The task is to locate the share of Cd replaced by Zn for which the net spin moment per atom of MnCdTe2 (P312) equals 1.090 μB, with a tolerance of 0.005 μB. All runs use LDA in GPAW. Before these calculations, all structures had been relaxed using PBE. Calculations are available only at 0, 33.3, 66.7 and 100 %, so the question can be answered only for these settings.

The search begins at 100 %, where the result is 1.065 μB. Because the opening run at the extreme end of the range already produced a value below the target, the search could move in one direction only. At 33.3 % the result was 1.127 μB. A straight line through the last two runs reaches the target at about 73 %. The nearest available setting is 66.7 %, which gives 1.090 μB. The result is close enough to the target value of 1.090 μB, so the search ends after three runs.